Which of the crystals of space group Amm2 that contain copper has the wanted density of states near the Fermi level

We look for a density of states near the Fermi level of 1.0 states/eV per atom, within 0.1 states/eV per atom, among 8 crystals of space group Amm2 that contain copper. The candidates are calculated one after the other with PBE, run in Quantum ESPRESSO 7.5. Before these calculations, each structure had been relaxed with PBEsol.

The mean atomic mass is already known for every candidate. It is listed below.

```
candidate	mean atomic mass (u)
Ni2CuSn	75
KInCu2O4	43
MgCuH3F	18
Ni4CuAuSn2	92
Al2Ni2CuAg	57
InNi2Cu	74
RbInCu2O4	49
Ta2CoCu	121
```

For crystals of space group Amm2 that contain copper, earlier results suggest a pattern. Where the mean atomic mass is higher, the density of states near the Fermi level is mostly higher as well. We let this guide the search.

Our first calculation is for Ni4CuAuSn2. The density of states near the Fermi level is 0.6 states/eV per atom. We are below the target, so the next crystal should have a higher mean atomic mass. Ta2CoCu fits, with 121 u, and gives 1.0 states/eV per atom. This crystal meets the target of 1.0 states/eV per atom. The search took two runs.